The question here is what biaxial strain in the (001) plane brings the in-plane stress of Hf3Nb2O10 (I4/mmm) to 6.64 GPa, to within 2.00 GPa. Calculations with r2SCAN in VASP 6.6.1 answer it. For this check, the available settings are -2.4, -1.2, +1.2 and +2.4 %, so the answer has to come from one of those.

At -1.2 % the result is -8.11 GPa.

More stretching needs more tensile stress. Given that the value is too low, +1.2 % is the sensible next setting, and it gives 7.51 GPa.

Done. At +1.2 % the result is 7.51 GPa, within range of 6.64 GPa, after two runs.